For PbTe (rock salt), the thickness of a film with (110) faces is changed until the electron affinity comes to 3.83 eV, within 0.02 eV. Method: r2SCAN+rVV10. Program: VASP 6.6.1. Geometries were not relaxed here. They were taken from a relaxation with PBEsol. Runs are available only at 4.6, 9.1, 13.7 and 18.2 Å.

The first run is at 4.6 Å. It gives 3.54 eV. First run: extreme setting, value too low. Remaining settings lie on one side. Run at 13.7 Å gives 3.92 eV.

Since the target falls between the runs at 4.6 Å and 13.7 Å, 9.1 Å is tried next. It gives 3.82 eV. This is within the tolerance. The search ends.

For reference, the table repeats all runs in the order they were carried out.

| thickness (Å) | electron affinity (eV) |
|---|---|
| 4.6 | 3.54 |
| 13.7 | 3.92 |
| 9.1 | 3.82 |